To identify a crystal with an elastic constant C33 of 174.51 GPa (tolerance 2.00 GPa) among 10 crystals of space group P3m1, candidates were calculated sequentially with MACE-MPA-0 in MACE. Values of mean nearest-neighbour distance for each candidate, from earlier calculations, are listed below.

```
candidate	mean nearest-neighbour distance (Å)
Zn2HgS3	2.4033
MgZn3Cd2O6	2.0265
ZnCd2S3	2.4617
CuAgSnBi	2.7447
In4Co3Au	2.6224
AlGaIn2Sb4	2.7431
Co4Ag5Sn3	2.6580
ZnBeTe2	2.5246
EuZn2AsP	2.6058
Al2GaSbP2	2.4216
```

Earlier results for crystals of space group P3m1 show that those with a larger mean nearest-neighbour distance mostly have a lower elastic constant C33. This guides the choice of candidates.

Al2GaSbP2 is calculated first and gives 141.96 GPa. Since the value is below the target, MgZn3Cd2O6 is chosen next for its smaller mean nearest-neighbour distance of 2.0265 Å. It yields 174.22 GPa. This crystal is the one sought, and the search ends.